We looked for the biaxial strain in the (0001) plane that brings the volume per atom of WMoSe4 (P-6m2) to 20.27 Å³, with a tolerance of 0.04 Å³, using PBE+D3(BJ) in VASP. Our choice was restricted to the settings we could actually run, which were 0, +0.75, +1.5 and +2.25 %.

We started at 0 % and got 19.80 Å³.
Since stretching a crystal usually gives it more volume and our value was too low, it made sense to try +1.5 % next. That run gave 20.28 Å³.
That lies within the tolerance of the target, so no more runs are needed.
An interpolation between the runs puts the exact value of 20.27 Å³ at about +1.469 %.